Screening films with (010) faces for a target ionisation energy

Problem: find a crystal among 12 films with (010) faces with an ionisation energy of 4.40 eV, within 0.06 eV. Method: calculate the ionisation energy with optB86b-vdW in VASP 6.6.1, candidate by candidate. The geometry of each crystal was taken from a previous relaxation with PBEsol. From earlier calculations we know the band gap of each candidate. These values are collected below.

| candidate | crystal structure | film | band gap (eV) |
|---|---|---|---|
| MgZnO2(010) | Pmc2_1 | 16.8 Å | 1.69 |
| Mg2SnS3(010) | Immm | 5.5 Å | 2.09 |
| SiGe3(010) | Imm2 | 13.1 Å, H-capped | 0.33 |
| Ga2Se3(010) | Cc | 17.5 Å | 1.24 |
| CsPbBr3(010) | Pnma | 9.1 Å | 3.18 |
| Mg2SeS(010) | Pmmn | 5.3 Å | 2.43 |
| Ga3InN4(010) | Cm | 6.5 Å | 1.22 |
| Ge2SiN4(010) | P2_1/m | 7.6 Å | 0.93 |
| CsHClF(010) | Ima2 | 10.3 Å | 4.83 |
| Ge2TeS(010) | Cm | 11.9 Å | 0.71 |
| BaCSNCl(010) | P2_1/m | 9.1 Å | 3.94 |
| GeSnTe2(010) | Cm | 8.6 Å | 0.45 |

Earlier results for films with (010) faces show that those with a larger band gap mostly have a higher ionisation energy. This guides the choice.

The first candidate is CsPbBr3(010), with an ionisation energy of 6.01 eV.

To bring the value down, we pick a crystal whose band gap is smaller: SiGe3(010), at 0.33 eV. The result is 4.44 eV.

The search is therefore complete after two runs, and this crystal is the answer.